Tuning the density of Ni2CuSn (Amm2) by varying the pressure

The aim was a density of 9.700 g/cm³ for Ni2CuSn (Amm2), within 0.020 g/cm³, by varying the pressure. Calculations used r2SCAN in the unnamed plane-wave code. Only 0, 1.5, 3, 4.5 and 6 GPa are available as settings for the runs.

Starting at 4.5 GPa, we obtain 9.854 g/cm³. It is known that pressure raises the density. The result so far was too high, so the next setting was 3 GPa. This gave 9.774 g/cm³. From a straight line through the last two results, the target lies at about 1.6 GPa. At 1.5 GPa, the closest setting, the value is 9.691 g/cm³. The search stops here, since the result matches 9.700 g/cm³ within the tolerance.